Using PBE in CP2K 2026.2, we calculate the formation energy of 8 crystals that contain bismuth one by one until a value of −0.873 eV/atom, within 0.040 eV/atom, is found. For each candidate, the volume per atom from earlier calculations is given in the table below.

```json
[
  {"candidate": "Y4InPd4Bi", "structure": "P4/m", "volume per atom (Å³)": 22.9},
  {"candidate": "GaIn3BiP3", "structure": "Pmm2", "volume per atom (Å³)": 28.0},
  {"candidate": "PbBiSbO6", "structure": "P312", "volume per atom (Å³)": 16.3},
  {"candidate": "AlInBiAs", "structure": "Pmm2", "volume per atom (Å³)": 31.5},
  {"candidate": "Cd2Bi", "structure": "P6/mmm", "volume per atom (Å³)": 27.4},
  {"candidate": "Al2InBi3", "structure": "I-4m2", "volume per atom (Å³)": 35.5},
  {"candidate": "ScBiO3", "structure": "P3m1", "volume per atom (Å³)": 14.0},
  {"candidate": "BaPd2Bi2", "structure": "P4/mmm", "volume per atom (Å³)": 29.2}
]
```

Earlier results for crystals that contain bismuth show a tendency for the formation energy to be higher when the volume per atom is larger. This is used to guide the selection.

We start with BaPd2Bi2, which gives −0.417 eV/atom.

Since the result is too high, the next candidate should have a smaller volume per atom. We choose Y4InPd4Bi, with 22.9 Å³, and obtain −0.878 eV/atom.

The search thus ends with this crystal, which meets the target within the tolerance.